At what share of Mg replaced by Zn would the lattice parameter a of Mg3Si2GeP6 (P31m) reach 6.632 Å, within 0.009 Å? Calculations with r2SCAN in VASP 6.6.1 were used to find out. Only a fixed set of settings was available for the simulations: 0, 33.3, 66.7 and 100 %.

Starting at 0 %, the calculation returned 6.736 Å. Since the first run, at one end of the settings, had landed too high, the remaining candidates all lay on one side of it. The calculation at 66.7 % followed and returned 6.628 Å. That was close enough to 6.632 Å, and the search ended after two runs.